# Finding the biaxial strain in the (110) plane that gives MgZnO2 (P4/mmm) a chosen isotopically pure lattice thermal conductivity at 300 K

For MgZnO2 (P4/mmm), which biaxial strain in the (110) plane gives an isotopically pure lattice thermal conductivity at 300 K of 13.78 W/(m K), to within 0.30 W/(m K)? Calculations with PET-MAD-S 1.6, run in UPET, will tell us. The runs are restricted to 0, +0.8, +1.6 and +2.4 %, and no other settings can be used.

The first calculation is made at 0 % and gives 18.21 W/(m K). At the extreme setting the value is too high. With no setting further out to try, the search has to continue on the opposite side, and +1.6 % is the next candidate. Its result is 13.57 W/(m K). That is within the tolerance, so the search finishes after two runs.